**Tuning the band gap of Ga2AsP (P-4m2) by strain along [001] under uniaxial stress**

At which strain along [001] under uniaxial stress does the band gap of Ga2AsP (P-4m2) reach 0.69 eV, within 0.01 eV? I answer this question with calculations using PBE in GPAW 26.7.0. The available data are limited to the settings -0.5, 0, +0.5 and +1 %.

The first run, at 0 %, gives 0.75 eV. That is too high, but from one point alone I cannot tell which direction lowers it. I therefore tried +1 % and obtained 0.70 eV. This lies within the tolerance of the target, so I end the search here, after two runs.